## TeSe2 (C2/m): setting the mean nearest-neighbour distance by changing the biaxial strain in the (100) plane

The target is a mean nearest-neighbour distance of 2.5028 Å for TeSe2 (C2/m), with a tolerance of 0.0007 Å. The biaxial strain in the (100) plane is varied, and each setting is calculated with r2SCAN+D3(BJ) in GPAW. Only the values -4.5, -3, -1.5 and 0 % can be sampled in the calculations.

A first run at 0 % yields 2.5163 Å. The value is too high at this point. We moved to −3 %, since stretching a crystal usually moves its atoms apart. The new value is 2.5052 Å. The last step went the right way but not far enough. The next run is at −4.5 %, further on, and gives 2.5033 Å. This result lies close enough to the target of 2.5028 Å. The search stops after three runs.